The task is to find one of 10 crystals that contain nitrogen whose density is 7.133 g/cm³, within 0.300 g/cm³. The density is obtained from calculations with PBE in SIESTA 5.4.2, made for a single candidate at a time. For guidance we have the mean atomic mass of each candidate, which is known in advance and given in the following table.

```
candidate  structure  mean atomic mass (u)
TaNO          P2_1/c                    70
Ti2Cr6CN3         C2                    38
Si3Ge3N8         P-6                    30
Nb4Ru2CN       P-3m1                    75
Sc3AlN4        Pm-3m                    27
TaVN          P4/nmm                    82
Sc2AlInN4       Imma                    36
ZrGe5N8         R-3m                    40
Nb4Si2CN       P-3m1                    57
InAlN2          P3m1                    42
```

Previous calculations on crystals that contain nitrogen indicate that the density is mostly higher where the mean atomic mass is higher. This relation, limited to crystals that contain nitrogen, is used to choose the next candidate.

For the first candidate, Si3Ge3N8, the density is found to be 4.168 g/cm³.

To raise the result, a crystal with a higher mean atomic mass is chosen, namely Nb4Si2CN at 57 u, and it yields 6.753 g/cm³.

Since the result falls short of the target, we turn to a higher mean atomic mass and take TaNO, with 70 u, which gives 10.722 g/cm³.

The search ends after three runs without a crystal that meets the requirement. Both the values obtained and the guiding rule indicate that a mean atomic mass between 57 u and 70 u would be needed, yet no untried candidate has a mean atomic mass in that range. Of the crystals examined, Nb4Si2CN came nearest, with 6.753 g/cm³.